**Tuning the volume per atom of MgZnO2 (P3m1) by biaxial strain in the (10-10) plane**

Target: a volume per atom of 12.15 Å³ for MgZnO2 (P3m1), with a tolerance of 0.03 Å³. The setting to vary is the biaxial strain in the (10-10) plane, and the calculations use PBE in VASP. Only the settings -2, -1, 0, +1 and +2 % are available, so the search is limited to these values.

First setting: 0 %. Result: 12.28 Å³.

The value so far is too high. Since stretching a crystal usually gives it more volume, we move to -1 %, which gives 12.15 Å³. The result matches the target within the tolerance, so we stop here.